## Control of the uniaxial stress of Cd6TeSe3S2 (Pm) through the strain along [001] under uniaxial stress

This section finds the strain along [001] under uniaxial stress that gives Cd6TeSe3S2 (Pm) a uniaxial stress of 0.450 GPa, within 0.090 GPa. All runs used PBEsol as implemented in VASP. Only -1.6, -0.8, +0.8 and +1.6 % are available as settings for the runs.

Starting at -1.6 %, we obtain -0.925 GPa.
It is known that more stretching needs more tensile stress. The result so far was too low, so the next setting was +0.8 %. This gave 0.478 GPa.
The result is close enough to 0.450 GPa, so no further runs were needed.